Using UPET with PET-OMat-S, we calculate the surface energy of 11 films with (100) faces that contain calcium one at a time until one comes within 0.02 J/m² of 0.34 J/m².

Earlier calculations give the mean nearest-neighbour distance of each candidate, as listed below.

\begin{tabular}{lrrr}
\hline
candidate & crystal structure & film & mean nearest-neighbour distance (Å) \\
\hline
CaSi(100) & Cmcm & 6.7 Å & 2.7335 \\
Ca2Au2Pb(100) & P4/mbm & 4.0 Å & 3.0668 \\
CaPd2P2(100) & I4/mmm & 8.2 Å & 2.4521 \\
CaZnNiP2(100) & I-4m2 & 5.8 Å & 2.4314 \\
Ba2Ca5(100) & C2/m & 13.1 Å & 3.8932 \\
CaPd2Ge2(100) & I4/mmm & 6.5 Å & 2.6037 \\
SrCa5(100) & C2/m & 13.0 Å & 3.8601 \\
CaNi2Si2(100) & I4/mmm & 6.0 Å & 2.3968 \\
CaMnBi2(100) & P4/nmm & 9.1 Å & 2.8893 \\
CaGa3Si(100) & I4mm & 6.8 Å & 2.6884 \\
CaMn2Pb2(100) & I4/mmm & 6.8 Å & 2.7818 \\
\hline
\end{tabular}

For films with (100) faces that contain calcium, a larger mean nearest-neighbour distance has mostly gone along with a lower surface energy in earlier results. That trend guides which candidate to try. First up is CaZnNiP2(100), which gives 0.75 J/m². Too high, so a larger mean nearest-neighbour distance is called for. The next choice is Ca2Au2Pb(100), at 3.0668 Å, and it yields 0.71 J/m². That is too high, so we turn to a crystal with a larger mean nearest-neighbour distance: SrCa5(100), whose mean nearest-neighbour distance is 3.8601 Å. It gives 0.34 J/m². So this crystal is the one sought, found in three runs.